Tuning Na3BN2 (P2_1/c) to a target band gap by way of the biaxial strain in the (100) plane

This search looks for the biaxial strain in the (100) plane that brings the band gap of Na3BN2 (P2_1/c) to 1.77 eV, within 0.01 eV, using rev-vdW-DF2 in CP2K 2026.2. Before these runs, all structures were relaxed using r2SCAN. Possible settings: -1.6, -0.8, 0, +0.8 and +1.6 % only.

First run at 0 % gives 1.69 eV.

This falls short, and the right direction is not yet known. A second run at -1.6 % gives 1.77 eV. Target reached within the tolerance after two runs, so no further runs are needed.